### Pressure needed to reach a target mean nearest-neighbour distance in ZrRu (CsCl type)

At which pressure does the mean nearest-neighbour distance of ZrRu (CsCl type) reach 2.7584 Å, within 0.0040 Å? This is answered here by calculations with PBEsol in VASP 6.6.1. Keep in mind that runs exist only for 0, 5, 10 and 20 GPa, so the answer must be one of these settings.

The first run, at 0 GPa, gives 2.7992 Å. The value so far is too high. Since pressure usually brings the atoms closer together, the next setting to try is 10 GPa, which gives 2.7569 Å. The value is within the tolerance, which completes the search after two runs. Exactly 2.7584 Å would lie at about 9.65 GPa, according to an interpolation between the runs.